The question is at which biaxial strain in the (0001) plane the density of Hf3Ge3N8 (P-6) reaches 7.182 g/cm³, within 0.020 g/cm³. I answered it with PBEsol calculations in VASP 6.6.1. The only settings I can do runs at are -2, -1, 0, +1 and +2 %.

I started at 0 % and got 7.080 g/cm³. The result so far is too low, and stretching a crystal usually lowers its density. That points to −1 %, and the run there gave 7.178 g/cm³. Since this is within the tolerance, I ended the search here.